We seek the biaxial strain in the (001) plane at which InP (zinc blende) has a strain normal to the plane of -0.98 %, to within 0.20 %, and we use PET-OMat-S+D3(BJ) in UPET 0.3.1 to find it. The calculations cover only the settings -1.5, -0.75, +0.75 and +1.5 %.

A first calculation at -1.5 % returns 1.68 %. The value so far is too high. Since a crystal that is stretched in a plane usually gets thinner across it, the next run moves to +0.75 %, which gives -0.90 %. The value falls within the tolerance, which concludes the search.